Here's the question. We have 13 crystals of space group R3. Which one has a minimum direct gap of 0.80 eV, within 0.10 eV? We calculate the minimum direct gap with PBE in VASP 6.6.1, one candidate at a time.

Each candidate has a known volume per atom from earlier calculations. They are listed below.

```
candidate   volume per atom (Å³)
MgZnSi2O6                  9.198
Li2ZrWO6                  11.049
Sc2SnPbO6                 13.469
Zn2WGeO6                  12.511
CaZnSn2O6                 12.931
LaLuAl2O6                 10.780
MgZnSn2O6                 11.803
Na3VH6O7                   9.834
LaSc2AlO6                 12.276
La5AlO9                   16.085
LuSc2AlO6                 11.444
Sc3GaO6                   11.494
Na2TaNbSe6                25.205
```

Earlier results on crystals of space group R3 tell us something. Volumes per atom and minimum direct gaps mostly move in opposite directions there. A larger volume per atom points to a smaller minimum direct gap. That guides the search.

1. Let's begin with LuSc2AlO6. We get 4.47 eV.
2. Too high. So next we want a larger volume per atom. That's Na2TaNbSe6, at 25.205 Å³. It gives 0.78 eV.

Good. This is the crystal we wanted.